Finding the share of Mo replaced by W at which Mo (bcc) reaches a target shear modulus

Calculations with EAM in LAMMPS are used to find the share of Mo replaced by W that brings the shear modulus of Mo (bcc) to 123.4 GPa, within 2.0 GPa. Calculations can be done at 0, 25, 50, 75 and 100 % and at no other setting.

A first calculation at 50 % yields 137.4 GPa. Too high as it stands, the result leaves the direction open, so a second run is made at 75 %, giving 147.3 GPa.

By a linear estimate from the last two runs, the target lies at about 15 %. The next run is at 25 %, the nearest available setting, and gives 131.8 GPa. Moving in the same direction, since the last step did not go far enough, the next run at 0 % yields 123.7 GPa. With this value the target of 123.4 GPa is met, and no further run is needed.

The following table gives each of these runs in order of execution.

| share replaced (%) | shear modulus (GPa) |
|---|---|
| 50 | 137.4 |
| 75 | 147.3 |
| 25 | 131.8 |
| 0 | 123.7 |